VWN2 (Imm2), lattice parameter c. Want 4.87 Å, within 0.01 Å. Will scan share of V replaced by Ti. r2SCAN calculations in VASP 6.6.1. We can compute at 0, 33.3, 66.7 and 100 % and at no other settings.

First run at 33.3 %: 4.90 Å. Too high. One run does not show which way to go. Second run at 66.7 %: 4.93 Å. Wrong direction. Next: 0 %, on the other side. It gives 4.86 Å. Close enough to 4.87 Å. Search done after three runs.